At which biaxial strain in the (110) plane does the minimum direct gap of AlP (zinc blende) come to 3.27 eV, within 0.01 eV? Calculations with LDA in PySCF are used to answer this. The geometries used here had been relaxed with r2SCAN. Calculations are available only at the following settings: -1, -0.5, 0, +0.5 and +1 %.

Run 1 is made at +1 % and gives 2.99 eV.

The first run used the extreme setting at one end of the available range, and its value was already too low. Only settings on one side of it could therefore raise the value, and the next run used +0.5 %, which gave 3.11 eV.

A linear estimate based on the last two runs points to about -0.17 %, and the nearest available setting, 0 %, yields 3.22 eV.

Not far enough yet, though in the right direction. At -0.5 %, further along, the result is 3.25 eV.

Linear estimation from the last two runs places the target near -0.83 %. The closest available setting, -1 %, gives 3.27 eV.

This lies within the tolerance of the target value, and the search ends here.